Finding the share of As replaced by Sb that gives Ga4As3P (P-43m) a target formation energy

At what share of As replaced by Sb does the formation energy of Ga4As3P (P-43m) come to −0.3306 eV/atom, within 0.0090 eV/atom? To find out, we ran PBEsol calculations in Quantum ESPRESSO 7.5 at several settings. Runs are only possible at the following settings: 0, 33.3, 66.7 and 100 %.

At 33.3 %, the first calculation yields −0.2514 eV/atom. The value is too high, and one run cannot show which direction helps, so we add a run at 100 %, giving −0.1481 eV/atom. The value changed in the wrong direction, so we go to the other side, to 0 %, and get −0.3320 eV/atom. This lies within the tolerance of the target, so the search ends here, after three runs.